Calculations in VASP with PBEsol are used here. They should find the strain along [100] under uniaxial stress at which CoNi2RuSi8 (Cm) reaches a mean nearest-neighbour distance of 2.3227 Å, within 0.0005 Å. Only a limited set of settings is available. It consists of 0, +1, +2 and +3 %.

Run one is at 0 %. It yields 2.3153 Å. We know that stretching a crystal usually moves its atoms apart. The current value is too low. This points to +2 % as the next setting. The result is 2.3225 Å. Close enough. The target of 2.3227 Å is reached, and the search ends after two runs.